This search uses PBE in VASP 6.6.1 to find out at which biaxial strain in the (100) plane the band gap of WSnO5 (Pmc2_1) comes to 1.576 eV, within 0.005 eV. For this, the options are -1.6, -0.8, 0, +0.8 and +1.6 %, with nothing outside that list.

At -1.6 %, the first result is 1.567 eV.

Run one used an extreme setting, and its value was too low. That leaves settings on one side only, and -0.8 % comes next, giving 1.590 eV.

The target of 1.576 eV lies between what -1.6 % and -0.8 % give, and those two are neighbours, so no setting remains to try. Neither result is within tolerance. The best available is -1.6 % with 1.567 eV, and linear interpolation suggests about -1.29 %.